The aim is a density of 5.73 g/cm³ for ZnSnSbAs (R3m), within 0.01 g/cm³. The strain along [1-100] under uniaxial stress required is searched for with PET-OMAD-S in UPET. No settings other than -2, -1, 0, +1 and +2 % were considered in the runs.

The first calculation, at 0 %, results in 5.70 g/cm³. The result is too low, and stretching a crystal usually lowers its density. The next setting is therefore -1 %, for which 5.73 g/cm³ is obtained. This result lies within the tolerance, so no further runs are made.